For SrAs2O6 (P-31m), the pressure required for a band gap of 4.038 eV within 0.020 eV is located by successive PBE runs in FLEUR. Structural relaxation was performed with LDA before the property calculations. Calculations are available only at the following settings: 0, 2, 4 and 8 GPa.

At 0 GPa, the initial calculation yields 3.828 eV.

An extreme setting was tried first. Its result was too low, which leaves only the settings on one side of it. Of these, 4 GPa is run next and gives 4.030 eV.

With this result inside the tolerance, the search concludes after two runs.